To determine at which biaxial strain in the (0001) plane the strain normal to the plane of MoP (WC type) comes to 1.33 % (within 0.10 %), we performed a series of PBE calculations with GPAW 26.7.0. Runs can be carried out only at -2, -1, +1 and +2 %, with no intermediate settings.

A first calculation at +2 % gives a value of −1.19 %. So far the value is too low. It is known that a crystal that is stretched in a plane usually gets thinner across it, and the search therefore continues with +1 %, for which we obtain −0.60 %. The linear estimate based on the last two runs is about −2.3 %, and the closest setting that can be used, −2 %, gives 1.32 %. The value is within the tolerance, which ends the search.

The following table gathers the complete set of runs from the preceding discussion, ordered as they were made.

```
strain (%)  normal strain (%)
2                       −1.19
1                       −0.60
−2                       1.32
```